W3TeSe5 (single layer): setting the lattice parameter b by changing the share of Se replaced by S

The target is a lattice parameter b of 16.6343 Å for W3TeSe5 (single layer), with a tolerance of 0.0300 Å. The share of Se replaced by S is varied, and each setting is calculated with LDA in VASP. Only the values 0, 40, 60, 80 and 100 % can be sampled in the calculations.

A first run at 0 % yields 17.0484 Å.

Run one used the outermost setting, and the value came out too high. The remaining settings are all on one side. The search moved to 60 %. This run gave 16.6545 Å.

This meets the target of 16.6343 Å within the tolerance. The search ends.